The pressure at which InBi3S6 (R3m) reaches a given volume per atom

This part of the data set asks at which pressure the volume per atom of InBi3S6 (R3m) reaches 24.2 Å³, within 0.1 Å³. The answer comes from calculations with HSE06+D3 in VASP. Within this data set, results can only be looked up at 0, 0.5, 1 and 1.5 GPa.

A first run is made at 1 GPa. It gives 24.6 Å³. So far the value is too high. It is known that pressure lowers the volume per atom. This points to 1.5 GPa as the next setting, and the run there gives 24.2 Å³. The result is within the tolerance, so the search stops here.